### Searching single layers that contain nitrogen for a chosen electron affinity

Candidates are calculated one after another until one has an electron affinity of 2.91 eV, within 0.07 eV. The pool holds 11 single layers that contain nitrogen. The method is PBE in Quantum ESPRESSO. The following table shows the mean nearest-neighbour distance for each candidate. The values come from earlier calculations.

| candidate | mean nearest-neighbour distance (Å) |
|---|---|
| GaAlN2 | 1.8178 |
| B2PN | 1.5630 |
| Ga3AlN4 | 1.8297 |
| GaAl3N4 | 1.8125 |
| GeSnBrN | 2.2245 |
| AsN | 1.9104 |
| GaN | 1.8550 |
| SbAsN2 | 1.9606 |
| Ge2BrN | 2.1796 |
| SbN | 2.1069 |
| Sn2BrN | 2.3916 |

For single layers that contain nitrogen, the mean nearest-neighbour distance and the electron affinity tend to rise together. A larger mean nearest-neighbour distance usually means a larger electron affinity. The search uses this pattern.

Candidate one is Sn2BrN. The calculated value is 4.74 eV. This is above the target. The next candidate should have a smaller mean nearest-neighbour distance. The choice is GaAlN2 (1.8178 Å), which gives 2.68 eV. The linear estimate from the last two results is a mean nearest-neighbour distance of roughly 1.8819 Å. GaN, with 1.8550 Å, is the closest of those left, and its result is 3.12 eV. The target is lower. Hence Ga3AlN4 is tried, whose mean nearest-neighbour distance is smaller at 1.8297 Å. Its value is 2.87 eV. With this result the search is complete after four runs. This crystal is the answer.